This search goes through 13 crystals of space group P3m1 one at a time, calculating the mean nearest-neighbour distance with SevenNet-l3i5 in SevenNet 0.13.0, until one reaches 2.5675 Å within 0.0400 Å.

For guidance, the known mean atomic mass of each candidate:

```json
[
  {"candidate": "Si3CO8", "mean atomic mass (u)": 18.7},
  {"candidate": "Al2GaInP4", "mean atomic mass (u)": 45.3},
  {"candidate": "MnZn4S5", "mean atomic mass (u)": 47.7},
  {"candidate": "Cu2SeS", "mean atomic mass (u)": 59.5},
  {"candidate": "BaTiSe3", "mean atomic mass (u)": 84.4},
  {"candidate": "HfVCN", "mean atomic mass (u)": 63.9},
  {"candidate": "MnCd2SeS2", "mean atomic mass (u)": 70.5},
  {"candidate": "MgSnN2", "mean atomic mass (u)": 42.8},
  {"candidate": "Al2GaAs2P", "mean atomic mass (u)": 50.8},
  {"candidate": "SiC5", "mean atomic mass (u)": 14.7},
  {"candidate": "Si5Ge7", "mean atomic mass (u)": 54.1},
  {"candidate": "SiGe3Sn4", "mean atomic mass (u)": 90.1},
  {"candidate": "SiGe3O8", "mean atomic mass (u)": 31.2}
]
```

Earlier results for crystals of space group P3m1 show that those with a higher mean atomic mass mostly have a larger mean nearest-neighbour distance, which guides the choice here.

1. Starting with Al2GaInP4: 2.4085 Å.
2. Too low. Moving to a higher mean atomic mass, we try Si5Ge7 (54.1 u), which gives 2.4291 Å.
3. Since that is too low, HfVCN is run next for its higher mean atomic mass (63.9 u). It gives 2.1603 Å.
4. Against expectation, HfVCN lands further from the target. Mean atomic mass is evidently not the only factor, and the search continues. As the result is below the target, the next candidate should have a higher mean atomic mass. BaTiSe3, at 84.4 u, comes out at 2.7607 Å.
5. On a straight line through the last two results, the target would lie at a mean atomic mass of roughly 77.8 u. Among the remaining candidates MnCd2SeS2 comes closest, with 70.5 u. It gives 2.5446 Å.

This crystal is the one sought, and the search ends.